Which pressure gives KPb2PCl2 (P-6m2) a minimum optical phonon frequency of 46.6 cm⁻¹? A deviation of up to 0.8 cm⁻¹ is accepted. The minimum optical phonon frequency is calculated with PBEsol in VASP. The choice of setting is limited to 0, 2, 4, 6 and 8 GPa.

The first setting tried is 8 GPa. It yields 58.8 cm⁻¹. The value from the first run is too high. That run used an extreme setting, so every remaining setting lies on one side. We try 6 GPa next and get 55.4 cm⁻¹. Assuming a straight line through the last two runs, the target falls at about 0.8 GPa. The nearest setting, 0 GPa, gives 42.4 cm⁻¹. By a linear estimate, the target lies at about 1.9 GPa. The closest available setting is 2 GPa, and it gives 47.1 cm⁻¹. This meets the target, 46.6 cm⁻¹, within the tolerance. The search took four runs.